A crystal with a target density among crystals of the Cu3Au type

The question is which of 10 crystals of the Cu3Au type has a density within 0.400 g/cm³ of 2.534 g/cm³. Calculations with PBE in the unnamed code are made for one candidate after another. The mean atomic mass of each candidate is already known and listed below.

```
candidate  mean atomic mass (u)
Mo3H                      72.21
Na3H                      17.49
Hf3F                     138.62
Ca3Se                     49.80
Zn3O                      53.03
OsBi3                    204.29
In3H                      86.37
KIr3                     153.94
KRh3                      86.96
KCo3                      53.97
```

Earlier results for crystals of the Cu3Au type point to a relation between mean atomic mass and density. A higher mean atomic mass mostly comes with a higher density. The search is guided by this relation.

1. KRh3 is calculated first. The result is 8.454 g/cm³.
2. The result is above the target. The next candidate, Na3H, has a lower mean atomic mass of 17.49 u and gives 1.105 g/cm³.
3. Line through the last two results: mean atomic mass ≈ 31.00 u. Nearest candidate left is Ca3Se at 49.80 u. It gives 2.580 g/cm³.

This crystal is therefore the one that was sought.